The task is to find the thickness of a film with (001) faces at which Ni (fcc) has a mean nearest-neighbour distance of 2.4658 Å, to within 0.0009 Å. Calculations with PET-OMat-S, run in UPET, are used for this. The admissible settings are 5.3, 10.6, 15.8 and 21.1 Å, and no values between them are computed.

A first calculation at 10.6 Å gives 2.4526 Å. This is too low. One run does not show which direction to take, so a second run is made at 15.8 Å, giving 2.4612 Å. Continuing in the same direction, the next run is at 21.1 Å, giving 2.4655 Å. This is within the tolerance, so the search ends.

The table that follows summarizes every run above, ordered as performed.

| thickness (Å) | mean nearest-neighbour distance (Å) |
|---|---|
| 10.6 | 2.4526 |
| 15.8 | 2.4612 |
| 21.1 | 2.4655 |